Here is our question. Which of 9 crystals with the fluorite structure has a longitudinal speed of sound of 6.83 km/s, within 0.20 km/s? We calculate the longitudinal speed of sound for one candidate at a time, using r2SCAN in the unnamed plane-wave code.

Earlier calculations give the mean nearest-neighbour distance of each candidate. The table below lists these values.

| candidate | mean nearest-neighbour distance (Å) |
|---|---|
| ZnIn2 | 2.8323 |
| LaH2 | 2.4534 |
| YH2 | 2.2522 |
| VO2 | 2.0399 |
| LuH2 | 2.1620 |
| CdF2 | 2.3333 |
| NiGe2 | 2.4595 |
| MoH2 | 1.9030 |
| ScH2 | 2.0625 |

We can use earlier results for crystals with the fluorite structure. In these, a larger mean nearest-neighbour distance usually comes with a lower longitudinal speed of sound. So the mean nearest-neighbour distance helps us choose.

Our first choice is LaH2. For it we obtain 4.69 km/s. This falls short of the target. Next we look for a smaller mean nearest-neighbour distance. We take LuH2, whose mean nearest-neighbour distance is 2.1620 Å. It yields 4.50 km/s. The result for LuH2 is a surprise. It lies further from the target, although the mean nearest-neighbour distance suggested otherwise. The mean nearest-neighbour distance is not the only factor. The search continues. As the value is too low, the next candidate should have a smaller mean nearest-neighbour distance. For MoH2, with 1.9030 Å, the calculation gives 6.75 km/s. This crystal fits. The search is over.